The aim is a minimum direct gap of 0.740 eV for ZnSiN2 (P3m1), with a tolerance of 0.020 eV. The required biaxial strain in the (0001) plane is located by a series of r2SCAN calculations in Quantum ESPRESSO. The geometries used here had been obtained beforehand by relaxation with PBEsol. The settings considered here are restricted to 0, +1.2, +2.4 and +3.6 %.

The first run, at 0 %, yields 1.000 eV. The first calculation used the setting at one end of the range and gave a value above the target. The search was accordingly restricted to the remaining side, where +1.2 % yielded 0.882 eV. From a straight line through the two most recent results, the target is expected at about +2.6 %. The run is made at +2.4 %, the nearest available setting, and gives 0.751 eV. With this value, the target of 0.740 eV is met within the tolerance, so the search was ended after three runs.